Picking one of the crystals of four elements by its band gap

The task: among 12 crystals of four elements, find one whose band gap is 3.703 eV, within 0.200 eV. We run r2SCAN+rVV10 in VASP 6.6.1 for one crystal at a time. The crystal structures were relaxed beforehand with a different method, PBEsol.

For each candidate we already know the mean atomic mass. The table lists it.

| candidate | structure | mean atomic mass (u) |
|---|---|---|
| La4SeSO12 | C2 | 47.7 |
| GaBAsN | P3m1 | 42.4 |
| MnFeCoPt | Pmmm | 91.2 |
| Zr2Nb2MoN5 | R3m | 53.4 |
| Ge3TeSeS | Cm | 76.1 |
| ZnCdH2F2 | Cmmm | 36.3 |
| Al5SbAs2P2 | I-4m2 | 46.8 |
| TiVCo4Sn2 | P4/mmm | 71.5 |
| Ca2TaGaN4 | P4mm | 48.4 |
| AlGaSbAs | R3m | 73.3 |
| Ga2SiGeO7 | Cm | 32.0 |
| K2TaNbO6 | P4/mmm | 44.8 |

We can lean on earlier results for crystals of four elements. In those, crystals with a higher mean atomic mass mostly had a smaller band gap. The choice follows this trend.

Our first calculation is for K2TaNbO6. It gives 1.967 eV.

The result is too low. We move to a lower mean atomic mass and take Ga2SiGeO7 (32.0 u). It gives 3.763 eV.

The search is over after two runs: this crystal is the one we were looking for.